This section determines the biaxial strain in the (0001) plane required for TaFeS4 (P-6m2) to reach a mean nearest-neighbour distance of 2.3576 Å within 0.0020 Å. All runs were performed in VASP 6.6.1 at the PBE+D3(BJ) level. Only the settings -3, -1.5, 0, +1.5 and +3 % can be used for the runs.

Starting at 0 % gave 2.3661 Å. It is known that stretching a crystal usually moves its atoms apart. Because the current value is too high, -1.5 % was chosen next, and it yielded 2.3565 Å. At -1.5 %, the result of 2.3565 Å satisfies the target of 2.3576 Å. In total, two runs were needed.